Finding the biaxial strain in the (0001) plane that gives RhRu5 (P-3m1) a target strain normal to the plane

We ask at which biaxial strain in the (0001) plane the strain normal to the plane of RhRu5 (P-3m1) reaches 1.374 %, within 0.100 %. We answer this with PET-OMat-S calculations in UPET. Calculations are available only at -2.4, -1.2, +1.2 and +2.4 %.

The initial setting is -1.2 %. It yields 0.649 %.

The current result is too low. It is known that a crystal that is stretched in a plane usually gets thinner across it. This points to -2.4 %, which yields 1.318 %.

The search is complete after two runs, as this result lies within the tolerance.